Which of 12 crystals of space group I4/mmm has a density of 3.76 g/cm³, within a tolerance of 0.20 g/cm³? To answer this, the density of individual candidates is calculated in turn with PBE in VASP.

Each candidate is listed below together with its mean atomic mass, which is already known.

| candidate | mean atomic mass (u) |
|---|---|
| Zn2SnS3 | 57.6 |
| Co2Pd | 74.8 |
| VNi2 | 56.1 |
| TiH2 | 16.6 |
| Cu3AuCl4 | 66.2 |
| CoNi2Cu2 | 60.7 |
| Ta4Al3Co8Ag | 86.5 |
| CsV2P2 | 59.3 |
| ScNi2Si2 | 43.7 |
| BaRh2B2 | 73.0 |
| HfCr2CN2 | 53.8 |
| Zr2HfS6 | 61.5 |

Earlier results for crystals of space group I4/mmm show that those with a higher mean atomic mass mostly also have a higher density. This tendency guides the choice of candidates here.

1. As the first candidate, Co2Pd is calculated, yielding a density of 9.94 g/cm³.
2. This value is too high, so a crystal with a lower mean atomic mass is considered next: TiH2, whose mean atomic mass is 16.6 u. It gives 3.84 g/cm³.

This crystal is therefore the one that was sought, and the search ends after two runs.